At which biaxial strain in the (110) plane does the mean nearest-neighbour distance of ZnS (zinc blende) reach 2.317 Å, within 0.002 Å? We answer this with PBEsol calculations in Quantum ESPRESSO. Calculations can be done at -2, -1, 0, +1 and +2 % only.

The search begins at +1 %, which gives 2.324 Å. The current result is too high. It is known that stretching a crystal usually moves its atoms apart. This points to 0 %, which gives 2.317 Å. The result meets the target of 2.317 Å within the tolerance. The search ends after two runs.